We seek the strain along [010] under uniaxial stress at which TiNbV2O8 (P2/m) has a volume per atom of 11.149 Å³, within 0.004 Å³. The answer comes from MACE-MPA-0 calculations in MACE 0.3.16. The available settings are -2, -1, 0, +1 and +2 %. No others can be used.

At 0 %, the first run yields 11.115 Å³. The current result is too low. Because stretching a crystal usually gives it more volume, the search turned to +1 %, which gave 11.131 Å³. Drawing a straight line through the last two results gives about +2.1 %. The run at +2 %, the nearest setting, yields 11.150 Å³. This is within the tolerance, and the search ends.